## Screening crystals of the CsCl type by elastic constant C12

We searched 10 crystals of the CsCl type for an elastic constant C12 of 57.44 GPa (tolerance 4.00 GPa), calculating one candidate after another with PBE in SIESTA.

Previous calculations provide the mean nearest-neighbour distance for every candidate, listed below.

```
candidate	mean nearest-neighbour distance (Å)
TiCu	2.6645
AlPd	2.6621
MgSc	3.1138
ScCu	2.8122
SrCa	3.9078
HfOs	2.8258
HfRu	2.8151
LuAu	3.0528
HfCo	2.7389
AlNi	2.5087
```

Among earlier results for crystals of the CsCl type, those with a larger mean nearest-neighbour distance mostly have a lower elastic constant C12, which guides the choice here.

Starting with TiCu, we obtain 117.07 GPa. That is too high, so next is a crystal with a larger mean nearest-neighbour distance: MgSc, at 3.1138 Å. It gives 42.50 GPa. From the last two runs, a linear estimate points to a mean nearest-neighbour distance of about 3.0238 Å. LuAu, with 3.0528 Å, is closest among the rest and yields 80.53 GPa. No crystal was found. On the evidence gathered and the rule steering the search, the mean nearest-neighbour distance ought to lie between 3.0528 Å and 3.1138 Å, and no untried candidate has a mean nearest-neighbour distance in that range. The best result was MgSc's, at 42.50 GPa.